Matching a required minimum direct gap within a set of crystals of space group Imm2

A minimum direct gap of 1.06 eV, with a tolerance of 0.08 eV, is to be found among 12 crystals of space group Imm2. Each candidate is calculated separately with PBE in Quantum ESPRESSO 7.5. Geometries were taken from a previous relaxation with PBEsol.

The mean atomic mass is already known for every candidate and is listed below.

<table>
<tr><th>candidate</th><th>mean atomic mass (u)</th></tr>
<tr><td>Sc2Al2GaP5</td><td>36.8</td></tr>
<tr><td>CsTlP2S6</td><td>59.2</td></tr>
<tr><td>NaNO2</td><td>17.2</td></tr>
<tr><td>BaSrPdO3</td><td>63.2</td></tr>
<tr><td>Sc2Al2GaSb5</td><td>82.2</td></tr>
<tr><td>BaSrPb2O6</td><td>73.5</td></tr>
<tr><td>ZnSiO3</td><td>28.3</td></tr>
<tr><td>Hf3Sn3N8</td><td>71.7</td></tr>
<tr><td>Sc2Al2GaAs5</td><td>58.8</td></tr>
<tr><td>Si9Ge</td><td>32.5</td></tr>
<tr><td>GaIn2P3</td><td>65.4</td></tr>
<tr><td>Hg3Pb2Te4Se</td><td>160.6</td></tr>
</table>

Among crystals of space group Imm2, minimum direct gap mostly falls as mean atomic mass rises according to earlier results. This trend was used to pick the next candidate.

A first calculation for Hg3Pb2Te4Se yields 0.65 eV. The value is too low. A candidate with a lower mean atomic mass, BaSrPb2O6 at 73.5 u, was calculated next and yields 0.39 eV. With BaSrPb2O6, the value moved away from the target, which the rule of thumb did not predict. Mean atomic mass therefore does not account for everything, and more candidates are tried. To bring the result up, Sc2Al2GaP5 was tried, having a lower mean atomic mass of 36.8 u. It gives 1.16 eV. Too high a value is obtained, so the search moves to a higher mean atomic mass. Sc2Al2GaAs5, at 58.8 u, gives 1.05 eV. The search therefore stops here, since this is the crystal that was sought.